The question considered here is which of 9 crystals of space group P3m1 has a minimum direct gap of 1.720 eV, within 0.030 eV. The minimum direct gap is calculated for one candidate at a time with optB88-vdW in SIESTA. The crystal structures had previously been relaxed with rev-vdW-DF2, and these calculations were made on the relaxed structures.

The candidates, together with their known mean atomic mass, are as follows:

```
candidate	mean atomic mass (u)
Ga2InBN4	40
Mo2Te3Se	109
WMoTe3Se	124
ZrPtSe2S2	85
PtSnSe2S2	89
ScGe2SbS5	52
Mo4Te7Se	113
YGa2BN4	37
W3MoSe3S5	87
```

The choice follows a trend seen in earlier results for crystals of space group P3m1, in which a higher mean atomic mass mostly goes with a smaller minimum direct gap. W3MoSe3S5 is calculated first and gives 1.275 eV. The value lies below the target. The search therefore turns to ScGe2SbS5, whose mean atomic mass of 52 u is lower, and obtains 0.877 eV. The outcome for ScGe2SbS5 departs from what the mean atomic mass would suggest, moving away from the target. With this in mind, the search is continued. Being too low, this result points to a crystal with a lower mean atomic mass. The choice falls on YGa2BN4 (37 u), which yields 1.709 eV. This value agrees with the target of 1.720 eV within the tolerance, so this crystal is the one sought.